We look among 15 crystals that contain molybdenum for one whose formation energy equals 0.7194 eV/atom to within 0.0800 eV/atom. Each candidate in turn receives a PBE calculation in Quantum ESPRESSO 7.5.

For each candidate, the volume per atom is already known from previous calculations. The table collects these values.

| candidate | structure | volume per atom (Å³) |
|---|---|---|
| NiMo3 | Cu3Au type | 14.5 |
| TiNiWMo | F-43m | 14.8 |
| NbNi6Mo | P-6m2 | 12.1 |
| V2MoB6 | R-3m | 8.2 |
| AlMo2 | fluorite | 17.6 |
| TaMoN2 | Pnnm | 10.5 |
| RuMo2 | fluorite | 17.7 |
| Al2MoO6 | P4_2/mnm | 9.8 |
| Hf2TiMoN4 | R3m | 10.8 |
| ScMoN3 | P4mm | 13.5 |
| NbRu2Mo | P4mm | 15.7 |
| AlMoN2 | P-3m1 | 9.3 |
| TiMoC2 | P3m1 | 10.6 |
| Nb3MoCN3 | Pmm2 | 10.8 |
| W3Mo5 | P2/m | 15.9 |

Earlier results for crystals that contain molybdenum show that those with a larger volume per atom mostly have a higher formation energy. This guides the choice of candidates. The search starts with Al2MoO6. Its formation energy is −2.4548 eV/atom. Too low a value calls for a larger volume per atom. With 17.7 Å³, RuMo2 fits, and its calculation yields 0.7226 eV/atom. The crystal therefore satisfies the condition, and the search stops here.